### Matching a set shear modulus among crystals that contain nitrogen

The task is to find, among 10 crystals that contain nitrogen, one whose shear modulus is 66.03 GPa within 6.00 GPa. Calculations use r2SCAN in VASP, one crystal at a time.

The volume per atom of each candidate, known from earlier calculations:

```json
[
  {"candidate": "Sc2C3N6", "structure": "C2/m", "volume per atom (Å³)": 10.987},
  {"candidate": "Zr3HfN4", "structure": "Pm-3m", "volume per atom (Å³)": 11.919},
  {"candidate": "ThBrN", "structure": "P4/nmm", "volume per atom (Å³)": 22.325},
  {"candidate": "Sc3AlN4", "structure": "R-3m", "volume per atom (Å³)": 10.665},
  {"candidate": "WN", "structure": "NiAs type", "volume per atom (Å³)": 10.039},
  {"candidate": "B4P3N", "structure": "P-43m", "volume per atom (Å³)": 10.136},
  {"candidate": "Sc2AlN3", "structure": "P-3m1", "volume per atom (Å³)": 10.390},
  {"candidate": "Sc2AlN3", "structure": "I4/mmm", "volume per atom (Å³)": 10.548},
  {"candidate": "TiAlN2", "structure": "P4/mmm", "volume per atom (Å³)": 9.030},
  {"candidate": "Ca6SiSnN2", "structure": "Fm-3m", "volume per atom (Å³)": 22.754}
]
```

Among crystals that contain nitrogen, a larger volume per atom has mostly gone with a lower shear modulus in earlier results, and the choice follows this.

1. First: Sc2C3N6, with a shear modulus of 58.21 GPa.
2. That is too low, so a crystal with a smaller volume per atom is next: Sc2AlN3 (P-3m1), at 10.390 Å³. It gives 158.95 GPa.
3. Too high. Next comes Sc3AlN4, with a larger volume per atom of 10.665 Å³, giving 157.88 GPa.

No match found. The expected volume per atom runs from 10.665 Å³ to 10.987 Å³, based on the results so far and the search rule. No untried candidate lies in this interval. The nearest result was that of Sc2C3N6, at 58.21 GPa.